# Search over biaxial strain in the (001) plane for a given mean nearest-neighbour distance of TaRuSi (Ima2)

This part of the data set records a search for the biaxial strain in the (001) plane that brings the mean nearest-neighbour distance of TaRuSi (Ima2) to 2.5095 Å, to within 0.0010 Å, using calculations with PBEsol in GPAW. The settings available for runs are -1, 0, +1 and +2 %, and each run uses exactly one of them.

At 0 %, the starting point, the calculation yields 2.5008 Å.

The value so far was too low, and since stretching a crystal usually moves its atoms apart, the search moved to +1 %, which gave 2.5097 Å.

The value of 2.5097 Å obtained at +1 % meets the target, so the search stops here after two runs.

Between the runs, exactly 2.5095 Å would correspond to about +0.98 %, as estimated by interpolation.